The question is which of 8 crystals that contain oxygen has a band gap of 4.0 eV, within 0.1 eV. The band gap is calculated for one candidate at a time with PBEsol+U in FLEUR MaX-R8.1. These calculations start from structures relaxed with PBEsol. The table gives the known mean atomic mass for every candidate.

```
candidate           mean atomic mass (u)
MgAl2O4 (spinel)                    20.3
BaSrNiMoO6 (F-43m)                  47.6
Sr2NiMoO6 (Fm-3m)                   42.6
ZnAl2O4 (spinel)                    26.2
CdAl2O4 (spinel)                    32.9
Al2CoO4 (spinel)                    25.3
MnO (R-3m)                          35.5
Ba2NiMoO6 (Fm-3m)                   52.5
```

The choice of candidate follows a rule for crystals that contain oxygen. In earlier results, a higher mean atomic mass mostly came with a smaller band gap. First, MnO is calculated. It gives 1.9 eV. This is below the target. The next candidate should have a lower mean atomic mass. The choice is MgAl2O4 (20.3 u), which gives 5.2 eV. The linear estimate from the last two results is a mean atomic mass of roughly 25.8 u. ZnAl2O4, with 26.2 u, is the closest of those left, and its result is 4.0 eV. This crystal is the one that was looked for.